The aim is to find, by calculation with PET-MAD-S 1.6 in UPET 0.3.1, the thickness of a film with (11-20) faces for which the mean nearest-neighbour distance of ZrHfCN (P3m1) equals 2.16 Å within 0.01 Å. Calculations are available at 4.8, 6.4, 8 and 9.6 Å and at no other settings.

At 8 Å, the starting point, the result is 2.18 Å. This is too high. Since a single run does not show in which direction to move, a second run is made at 4.8 Å. It gives 2.13 Å. The target lies between the results at 4.8 Å and 8 Å, so the next run is at 6.4 Å, between the two. It gives 2.15 Å. That is close enough to the target of 2.16 Å, so no further run is needed.